Biaxial strain in the (001) plane needed for a given maximum zone-centre phonon frequency without LO shift in Sn (I4_1/amd)

Goal: find the biaxial strain in the (001) plane at which the maximum zone-centre phonon frequency without LO shift of Sn (I4_1/amd) reaches 116 cm⁻¹, within 1 cm⁻¹. Calculations with PBEsol in the unnamed plane-wave code. Only 0, +0.8, +1.6 and +2.4 % are open for calculation.

At 0 % the result is 133 cm⁻¹. Starting at an end of the range gave a value that was too high. That leaves settings on one side only. The next run uses +1.6 % and gives 122 cm⁻¹. Straight-line estimate: +2.47 %. Next run at +2.4 %, the nearest available, returns 116 cm⁻¹. The target is met within tolerance after three runs. No further runs.